Tuning the density of MgO (rock salt) by adjusting the biaxial strain in the (001) plane

This search looks for the biaxial strain in the (001) plane that brings the density of MgO (rock salt) to 3.569 g/cm³, with a tolerance of 0.008 g/cm³, using rigid-ion Morse calculations run in LAMMPS 22 Jul 2025. Only the settings -1.2, 0, +1.2 and +2.4 % were available for the runs.

The first run, at 0 %, gives 3.511 g/cm³.

With the value too low, the choice of the next setting follows from the fact that stretching a crystal usually lowers its density. Accordingly, −1.2 % is tried next, and it yields 3.566 g/cm³.

This lies within the tolerance, which completes the search.